We want to know the biaxial strain in the (001) plane at which Mg4MnO5 (I4/mmm) has a volume per atom of 10.348 Å³, to within 0.020 Å³. The runs below were done with MACE-MPA-0 in MACE. Results can be looked up for the settings -2, -1, 0, +1 and +2 %, but not for any intermediate setting.

A first calculation at 0 % yields 10.113 Å³.
At this point the result is too low. It is known that stretching a crystal usually gives it more volume. The search therefore continues with +2 %, and the value becomes 10.339 Å³.
Since this is within the tolerance, the search is complete.